### The Poisson's ratio of Al2AsP (P-4m2) as a function of biaxial strain in the (001) plane

To pin down the biaxial strain in the (001) plane at which Al2AsP (P-4m2) had a Poisson's ratio of 0.2800, within 0.0010, a series of PBEsol runs was made in Quantum ESPRESSO 7.5. Only a fixed set of settings was available for the simulations: -1, 0, +1 and +2 %.

The first run, at 0 %, gave 0.2718. Since the result fell short and a single run said nothing about the direction, +2 % was tried next. It gave 0.2577. According to a linear estimate from the last two points, the target lay at about −1.2 %. The run at −1 %, the nearest setting, gave 0.2801. This result fell within the tolerance, so no further runs were needed. In all, the search took three runs.

Each run mentioned above is listed here in the order in which it was done.

| strain (%) | Poisson's ratio |
|---|---|
| 0 | 0.2718 |
| 2 | 0.2577 |
| −1 | 0.2801 |